For Ru (hcp), the biaxial strain in the (10-10) plane is sought at which the maximum zone-centre phonon frequency without LO shift comes to 299.7 cm⁻¹, with a tolerance of 5.0 cm⁻¹. Each run is a PBE calculation in VASP. Calculations are available only at -3, -1.5, 0, +1.5 and +3 %.

Beginning at 0 %, the calculation returns 252.9 cm⁻¹. The value falls short of the target, but one run alone does not reveal the direction to go. A second run at +3 % gives 199.8 cm⁻¹. A straight line through the previous two results crosses the target at about -2.6 %. Taking the nearest available setting, -3 %, yields 300.9 cm⁻¹. This satisfies the tolerance around the target 299.7 cm⁻¹, and the search concludes after three runs.